The question here is at which strain along [001] under uniaxial stress the mean nearest-neighbour distance of TiVSi2 (Immm) reaches 2.541 Å, within 0.002 Å. I answered it with PBEsol calculations in GPAW 26.7.0. Only a fixed set of settings could be run, namely 0, +1, +2 and +3 %.

My first calculation was made at 0 % and gave 2.522 Å. It is known that stretching a crystal usually moves its atoms apart. Because the current value was too low, this pointed to +1 % as the next setting, and the run there gave 2.530 Å. The last two runs, joined by a straight line, point to about +2.4 %. I therefore calculated at +2 % and obtained 2.538 Å. Since the value moved toward the target but fell short, I went further, to +3 %, and obtained 2.546 Å. This search found no suitable setting. For the neighbouring settings +2 % and +3 %, the results lie on either side of 2.541 Å, each outside the tolerance. I take +2 %, at 2.538 Å, as the closest, and linear interpolation suggests about +2.4 %.